Finding the biaxial strain in the (0001) plane at which ZrMoN2 (P-6m2) reaches a chosen density

For ZrMoN2 (P-6m2), we look for the biaxial strain in the (0001) plane at which the density comes to 8.36 g/cm³, allowing a deviation of 0.02 g/cm³. Each run uses PBEsol in VASP. Calculations are available only at the following settings: -1.5, -0.75, 0, +0.75 and +1.5 %.

Starting at 0 %, the calculation yields 8.19 g/cm³. Physics tells us that stretching a crystal usually lowers its density. With the current value too low, the search moves to −0.75 %, which gives 8.28 g/cm³. From a linear estimate based on the last two results, the target lies near −1.42 %. At −1.5 %, the closest setting, the result is 8.37 g/cm³. Since this result is within the tolerance of the target, no further run is needed.